**Finding the thickness of a film with (010) faces for a target mean nearest-neighbour distance in Zr3TiN2 (Amm2)**

We look for the thickness of a film with (010) faces that brings the mean nearest-neighbour distance of Zr3TiN2 (Amm2) to 2.1717 Å (tolerance 0.0020 Å), calculating with PBE in VASP. The calculations can be run at 3.8, 7.7, 11.5 and 15.4 Å and at no other settings.

A first run at 15.4 Å yields 2.1833 Å. 7.7 Å is tried next and gives 2.1712 Å. It was the only direction left, because the first run used an extreme setting and its value was too high. This matches the target of 2.1717 Å within tolerance. The search stops after two runs.